**Finding the strain along [11-20] under uniaxial stress that gives CdPbSeS (P3m1) a set uniaxial stress**

Find, with PET-MAD-S 1.6 in UPET, the strain along [11-20] under uniaxial stress that gives CdPbSeS (P3m1) a uniaxial stress of −0.576 GPa within 0.050 GPa. Runs are possible only at -1, -0.5, +0.5 and +1 %.

First, at +0.5 %, the result is 0.253 GPa. Value too high. Since more stretching needs more tensile stress, next: −0.5 %, giving −0.280 GPa. The last two runs, joined by a straight line, point to about −1.06 %. At −1 %, the closest available, the result is −0.568 GPa. This matches −0.576 GPa within the tolerance. The search ends after three runs.

Here are the runs in the order they were carried out.

```
strain (%)  uniaxial stress (GPa)
0.5                         0.253
−0.5                       −0.280
−1                         −0.568
```